At which pressure does SiPbC2 (Pmm2) have a lattice parameter c of 7.37 Å, to within 0.01 Å? We address this with rev-vdW-DF2 calculations in VASP. The set of possible settings was limited to 0, 0.5, 1, 1.5 and 2 GPa.

The first run, at 0 GPa, gives 7.41 Å. The value obtained so far is too high. Since pressure usually shortens the lattice parameters, the search moves to 0.5 GPa. This run gives 7.35 Å. The search ends without a match. The target of 7.37 Å lies between the results for 0 GPa and 0.5 GPa. Neither result is within the tolerance. The best available setting is 0.5 GPa, which gives 7.35 Å. Linear interpolation places the target near 0.33 GPa.